The question addressed was at what share of Co replaced by Ni the density of states near the Fermi level of FeCoSn2 (P6/mmm) would be 0.835 states/eV per atom, with a tolerance of 0.004 states/eV per atom. It was answered by a series of LDA calculations in VASP 6.6.1. Before these calculations, the structures were relaxed with PBE. Only the settings 0, 33.3, 66.7 and 100 % were accessible to the calculations.

Starting at 100 %, the calculation gave a value of 0.824 states/eV per atom.
Since the first run already lay at an end of the range and fell below the target, the remaining choices lay on a single side. The search moved to 33.3 %, where the result was 0.835 states/eV per atom.
This met the target of 0.835 states/eV per atom within the tolerance, and no further runs were made.